Thickness of a film with (10-10) faces and the work function of NbW2 (P-3m1)

Target: a work function of 4.282 eV for NbW2 (P-3m1), within 0.004 eV. Variable: thickness of a film with (10-10) faces. Method: PBEsol in GPAW 26.7.0. The set of possible settings is fixed. It consists of 3.9, 7.8, 11.7 and 15.6 Å.

A first calculation at 3.9 Å yields 4.469 eV. A value that is too high at an end setting leaves one direction open. The search takes that direction. 7.8 Å gives 4.354 eV. Go further in the same direction. At 15.6 Å, the result is 4.276 eV. The results at 7.8 Å and 15.6 Å bracket the target. So 11.7 Å is next. Result: 4.285 eV. The tolerance is met. The search stops here.